Which of the crystals that contain strontium comes closest to the wanted elastic constant C44

The goal is a crystal with an elastic constant C44 of 68.1 GPa, within 2.0 GPa, from among 11 crystals that contain strontium. Each candidate is computed separately using PBEsol in VASP. The table lists the mean nearest-neighbour distance of each candidate, taken from earlier calculations.

```
candidate                   mean nearest-neighbour distance (Å)
Sr3BiN (Pm-3m)                                            2.804
SrTiGaIr (F-43m)                                          2.837
SrMg2As2 (P-3m1)                                          2.770
Sr2HfNbO6 (P4/mmm)                                        2.190
CsSrBr3 (cubic perovskite)                                3.196
Sr6TiO8 (Fm-3m)                                           2.279
SrP (P-62m)                                               2.668
SrLi2Ga2 (I4/mmm)                                         2.690
Sr4GeBr4 (P-43m)                                          3.054
Sr2AsBr (R-3m)                                            3.111
SrSi2 (P4_132)                                            2.664
```

In earlier results for crystals that contain strontium, the mean nearest-neighbour distance and the elastic constant C44 mostly move in opposite directions: a larger mean nearest-neighbour distance comes with a lower elastic constant C44. The search uses this. Starting with SrSi2, the result is 46.8 GPa. The result falls short of the target. The next candidate should have a smaller mean nearest-neighbour distance, and Sr6TiO8, at 2.279 Å, is chosen. It yields 56.6 GPa. Since the value is too low, the search moves to a smaller mean nearest-neighbour distance. Sr2HfNbO6, with 2.190 Å, gives 68.2 GPa. Sr2HfNbO6 meets the target with 68.2 GPa.